At what pressure does H2C7S6 (P-1) get a lattice parameter b of 6.06 Å, within 0.02 Å? Calculations with rVV10 in VASP answer that. Settings other than 0, 2, 4 and 6 GPa could not be run, so only those values are covered.

I began at 2 GPa and got 6.16 Å. Given that pressure usually shortens the lattice parameters and that the result is too high, 6 GPa is next. That run returned 5.98 Å. Based on a straight line through the previous two runs, about 4.2 GPa should do it. Running at 4 GPa, the nearest option, gives 6.06 Å. Close enough: the result is within tolerance, and three runs were needed in total.

All runs in one place, in the order they were done:

<table>
<tr><th>pressure (GPa)</th><th>b (Å)</th></tr>
<tr><td>2</td><td>6.16</td></tr>
<tr><td>6</td><td>5.98</td></tr>
<tr><td>4</td><td>6.06</td></tr>
</table>